What strain along [0001] under uniaxial stress puts the density of CeGa2PbO6 (R32) at 7.992 g/cm³? Within 0.005 g/cm³ is good enough. We try settings one by one with PBE in VASP. We can't pick any setting we like. We can run at -2.25, -1.5, -0.75 and 0 %, and only there.

Start with -1.5 %. It comes out at 8.059 g/cm³.

Our value is too high. Because stretching a crystal usually lowers its density, the next step is -0.75 %. It gives 8.024 g/cm³.

The straight line through the last two results reaches the target near -0.06 %. So next is 0 %, the closest we have. That gives 7.989 g/cm³.

This one is within the tolerance. So we are finished. It took three runs.